For CaSnB2O6 (R-3), the aim is a lattice parameter a of 4.80 Å, within 0.01 Å, and the pressure needed for it is sought through calculations with PBEsol in ABINIT 10.8.3. Runs could be performed at 0, 3, 6 and 12 GPa and at no other settings.

To begin with, a run at 0 GPa gives 4.87 Å.
Here the value was too high, and pressure usually shortens the lattice parameters. The next setting chosen on that basis was 6 GPa, giving 4.83 Å.
The last two runs, joined by a straight line, point to about 10.5 GPa. The closest available setting, 12 GPa, gives 4.80 Å.
That result is within the tolerance, and no further runs were needed.